Question: at what biaxial strain in the (0001) plane does the density of ScAuGe (P6_3mc) reach 9.23 g/cm³, within 0.01 g/cm³? I answered this with PBE calculations in CP2K 2026.2. The setting can only take the values -1, -0.5, 0, +0.5 and +1 %.

Starting at 0 % gives 9.17 g/cm³. Current result: too low. Stretching a crystal usually lowers its density, so the correction points one way, and -1 % is the next run. It gives 9.29 g/cm³. The last two runs, joined by a straight line, reach the target at roughly -0.50 %. At -0.5 %, the nearest possible setting, the result is 9.23 g/cm³. That is within the tolerance of the target, so the search stops here after three runs.